Which of 10 crystals of space group R-3 has a minimum direct gap of 2.0 eV, within 0.2 eV? We calculate the minimum direct gap of one candidate at a time with SCAN in VASP. The structures come from an earlier relaxation with r2SCAN.

The mean atomic mass of every candidate is already known, as the table below lists.

| candidate | mean atomic mass (u) |
|---|---|
| LaScB2O6 | 30.15 |
| AgNbO3 | 49.75 |
| Na3YCl6 | 37.06 |
| LaScB2Se6 | 67.93 |
| ScInO3 | 41.55 |
| Al6MoO12 | 23.68 |
| LiAsF6 | 24.48 |
| LaScB2Te6 | 97.11 |
| CdSnO3 | 55.82 |
| LaScB2S6 | 39.78 |

Earlier data on crystals of space group R-3 suggest that the mean atomic mass and the minimum direct gap move apart: a higher mean atomic mass mostly comes with a smaller minimum direct gap. The choice of candidates follows this. For ScInO3, the first candidate, the calculation returns 4.0 eV. Too high. We turn to LaScB2Se6, whose mean atomic mass is higher at 67.93 u, and obtain 2.1 eV. With that, the search finds its crystal and ends.